Question: at which thickness of a film with (010) faces does the mean nearest-neighbour distance of Ta2VCN2 (Amm2) reach 1.9737 Å, within 0.0030 Å? Calculations with PBE in VASP are used to find out. We can set up runs at 4.5, 9, 13.6 and 18.1 Å and at no other setting.

At 4.5 Å the result is 1.9275 Å. First run used the outermost setting, and the value was too low. That leaves settings on one side only. Next: 9 Å, which gives 1.9723 Å. This meets the target of 1.9737 Å. Search ends.